For MgZnH4O4 (P2/m), the maximum zone-centre phonon frequency without LO shift depends on the biaxial strain in the (100) plane. Runs with PBE+D3(BJ) in VASP 6.6.1 are used to find where it equals 3726.4 cm⁻¹, within 1.0 cm⁻¹. The available runs are limited to -2.4, -1.2, 0, +1.2 and +2.4 %.

Starting at 0 %, we obtain 3719.9 cm⁻¹. The result lies below the target. A single run cannot reveal the trend, so the next run is at +2.4 %. The value there is 3709.1 cm⁻¹.

The last two runs define a straight line. It meets the target at roughly -1.4 %, so the next run is at -1.2 %. The value is 3725.8 cm⁻¹. This meets the target of 3726.4 cm⁻¹. The setting is -1.2 %, with a value of 3725.8 cm⁻¹, found after three runs.

All of these runs are collected in the following table. They appear in the order in which they were carried out.

| strain (%) | max. phonon at Γ, no LO shift (cm⁻¹) |
|---|---|
| 0 | 3719.9 |
| 2.4 | 3709.1 |
| -1.2 | 3725.8 |